Determination of the biaxial strain in the (0001) plane at which Ga4SeS3 (P3m1) attains a specified volume per atom

The aim is a volume per atom of 22.100 Å³ (tolerance 0.040 Å³) for Ga4SeS3 (P3m1), to be reached by adjusting the biaxial strain in the (0001) plane. All runs are carried out with GPAW 26.7.0 at the r2SCAN+D3(BJ) level. Runs are limited to the following settings: -2.4, -1.6, -0.8 and 0 %.

The first run, at 0 %, gives 22.379 Å³. So far the value is too high. It is known that stretching a crystal usually gives it more volume, and the search is therefore moved to -0.8 %, where 22.113 Å³ results. The target of 22.100 Å³ is thus reached within the tolerance, and the search ends here.